Finding the share of Si replaced by C that gives Si (diamond) a target transverse speed of sound

The target is a transverse speed of sound of 6.5 km/s (within 0.6 km/s) for Si (diamond). Calculations with PBEsol in VASP 6.6.1 locate the required share of Si replaced by C. Within this study, simulations are restricted to 0, 12.5, 62.5, 87.5 and 100 %.

A first calculation at 100 % returns 12.2 km/s. Starting from the outermost setting produced a result that was too high. This leaves one side of the range, and 62.5 % is tried next, giving 8.2 km/s.

Still short of the target after a step in the right direction, the search continues at 0 %, yielding 5.2 km/s. Next comes 12.5 %, the setting closest to the linear estimate of about 27 %. It gives 5.3 km/s. No setting meets the tolerance. The target of 6.5 km/s lies between the results for the neighbouring settings 12.5 % and 62.5 %, yet neither is close enough. The closest is 12.5 %, with 5.3 km/s. A straight line between the two results reaches the target at about 33 %.